# Finding the pressure that gives Ba2TiSnO6 (P4/mmm) the wanted lattice parameter a

Task: find the pressure at which the lattice parameter a of Ba2TiSnO6 (P4/mmm) reaches 4.0959 Å, within 0.0050 Å. Each trial is a PBE calculation in the unnamed code. The settings that can be run are 0, 3, 6, 9 and 12 GPa, and nothing in between.

We start at 0 GPa and obtain 4.1060 Å. So far the result is too high, and it is known that pressure usually shortens the lattice parameters. The search therefore continues with 6 GPa and obtains 4.0550 Å. With the target between the values at 0 GPa and 6 GPa, a run at 3 GPa, which lies between them, gives 4.0793 Å. In the end, neither 0 GPa nor 3 GPa gives a result within the tolerance, although 4.0959 Å lies between their results and the two settings are neighbours. The closer one is 0 GPa, at 4.1060 Å. A straight line through both results hits the target near 1.1 GPa.